The mean nearest-neighbour distance of Si5GeC4 (P3m1) depends on the pressure. The aim is a value of 1.9321 Å, within 0.0020 Å. The runs use MACE-MPA-0 in MACE. Calculations are available only at 0, 8, 12 and 16 GPa.

Run 1 is at 0 GPa and gives 1.9519 Å.

A result that is too high calls for a change of setting. The change is chosen because pressure usually brings the atoms closer together. 8 GPa is taken next. It yields 1.9318 Å.

The tolerance is met. The search took two runs in total.